## A search over share of Si replaced by Sn for a given formation energy in Si3Ge3N8 (P-6)

To see at which share of Si replaced by Sn Si3Ge3N8 (P-6) attains a formation energy of −0.2205 eV/atom, within 0.0400 eV/atom, we run a sequence of calculations with PBE in the unnamed code. It is worth stating the constraint explicitly: the only settings available for runs are 0, 33.3, 66.7 and 100 %.

We begin at 0 % and obtain −0.5197 eV/atom.

The first run used a setting at one end of the available range, and its value came out too low. Only settings on one side remain, so the next run uses 33.3 %. It gives −0.2154 eV/atom.

The result is close enough to the target of −0.2205 eV/atom, and no further runs are needed.